For WMoSe4 (single layer), I searched for the biaxial strain in its plane that gives an electron affinity of 4.249 eV within 0.020 eV, using calculations with rSCAN in GPAW. My calculations are limited to the settings 0, +1, +2 and +3 %.

At 0 %, where I began, the value came out as 3.948 eV. The starting setting was already at the limit of the range, and the value was too low, so only one direction was left to search. The run with +2 % gave 4.242 eV. So the answer is +2 %, where the value is 4.242 eV. This took two runs.